The task: find the share of N replaced by O at which ZrTi3N4 (Cmmm) has a lattice parameter a of 6.157 Å, to within 0.003 Å. We compute with PET-MAD-S 1.6 in UPET. Runs are possible at 0, 6.25, 12.5 and 25 %, and at no other setting.

At 25 %, the first calculation yields 6.204 Å.

The run at the extreme setting returns a value above the target. This leaves settings on one side only, and the next candidate there is 6.25 %. It yields 6.149 Å.

Between 6.25 % and 25 % the value crosses the target, so we pick 12.5 %. The result is 6.158 Å.

With this run the target 6.157 Å is met within the tolerance. The search is complete after three runs.

An interpolation between the runs gives about 11.81 % for exactly 6.157 Å.